## Finding the biaxial strain in the (001) plane that gives BAs (zinc blende) the wanted strain normal to the plane

So here's the problem: for BAs (zinc blende), what biaxial strain in the (001) plane gives a strain normal to the plane of 0.616 %, to within 0.100 %? We'll work it out with r2SCAN calculations in GPAW. The set of possible runs is limited to -2.4, -1.2, +1.2 and +2.4 %.

We start at -2.4 % and get 1.133 %. The value so far is too high. We know that a crystal that is stretched in a plane usually gets thinner across it, so the next setting should lie on the side that corrects this. That points to +1.2 %, which gives -0.565 %. If we draw a straight line through the last two runs, it reaches the target at about -1.3 %. The nearest setting we can use is -1.2 %, and that gives 0.567 %. That is within the tolerance, so the search ends here, after three runs.